# Finding the strain along [0001] under uniaxial stress for a set Fermi velocity in MoC (WC type)

Runs with LDA in GPAW determine the strain along [0001] under uniaxial stress at which MoC (WC type) has a Fermi velocity of 5.69 ×10⁵ m/s, within 0.01 ×10⁵ m/s. Runs are possible at -1, -0.5, 0, +0.5 and +1 % only.

Starting at 0 %, the calculation gives 5.76 ×10⁵ m/s. Too high so far. Since one run cannot show the direction, the search tries +0.5 % next, which gives 5.69 ×10⁵ m/s. This lies within the tolerance, so the search stops here.